We want to find, among 8 crystals that contain boron, one with a minimum direct gap of 8.793 eV give or take 0.100 eV. Each candidate is calculated in turn using FLEUR with PBEsol. The structures used here were relaxed beforehand with r2SCAN.

To guide the choice, here is the known mean atomic mass of each candidate.

```
candidate          mean atomic mass (u)
BP (zinc blende)                   20.9
BAs (zinc blende)                  42.9
GaB2SbP2 (P3m1)                    45.8
B2BiAs (P-4m2)                     76.4
Al3BP2N2 (P-4m2)                   22.7
GaBN2 (P-4m2)                      27.1
BN (zinc blende)                   12.4
B3AsP2 (I-4m2)                     28.2
```

In earlier results for crystals that contain boron, the minimum direct gap was mostly smaller where the mean atomic mass was higher. We use that to pick the next candidate.

The first candidate is BAs, and its minimum direct gap comes out at 3.238 eV.

Too low, so we pick a candidate with a lower mean atomic mass. BP has 20.9 u and gives 3.368 eV.

Since we fell short, the next choice is BN, with a lower mean atomic mass of 12.4 u. Its result is 8.770 eV.

The result lies within the tolerance, which makes this crystal the answer.